Which of 12 films that contain scandium has a band gap of 1.2 eV, within 0.1 eV? The band gap is calculated with PBEsol in Quantum ESPRESSO, one candidate at a time. The table below lists the mean nearest-neighbour distance for each candidate, taken from earlier calculations.

```
candidate          crystal structure    film  mean nearest-neighbour distance (Å)
YSc2N3(10-10)                  P-3m1   5.6 Å                                2.018
ScInCu2(110)                 Heusler  11.2 Å                                2.710
ScTaAl2(100)                  Pmn2_1   3.8 Å                                2.653
Sc3C2F(11-20)                  P-3m1   5.0 Å                                2.158
LiScTe2(11-20)                   R3m   9.2 Å                                2.756
YSc4N5(100)                     I4/m   3.6 Å                                2.089
ScZnInO4(11-20)                  R3m   8.5 Å                                1.986
ScAlN2(11-20)                   R-3m   6.0 Å                                1.969
Sc2AlGa3N6(10-10)               P31m   4.9 Å                                1.908
ScAlO3(11-20)                    R3c   7.6 Å                                1.893
NaScO2(11-20)                   R-3m   4.7 Å                                2.108
Sc2TaNbO8(001)                  Immm   6.8 Å                                1.958
```

For films that contain scandium, earlier results suggest that the band gap tends to be smaller when the mean nearest-neighbour distance is larger. We let this guide the search.

For the first candidate, YSc4N5(100), we obtain a band gap of 1.0 eV. The result is below the target. The next candidate should have a smaller mean nearest-neighbour distance, so we take YSc2N3(10-10) (2.018 Å) and obtain 0.0 eV. This goes against our rule of thumb: YSc2N3(10-10) lies further from the target. Clearly the mean nearest-neighbour distance does not decide everything, and the search goes on. Since the value is too low, we look for a smaller mean nearest-neighbour distance. ScAlO3(11-20), at 1.893 Å, gives 3.7 eV. A straight line through the last two results puts the target at a mean nearest-neighbour distance of about 1.977 Å. Of the remaining crystals, ScAlN2(11-20) comes nearest (1.969 Å), and it gives 1.2 eV. This crystal meets the requirement, and we stop here after four runs.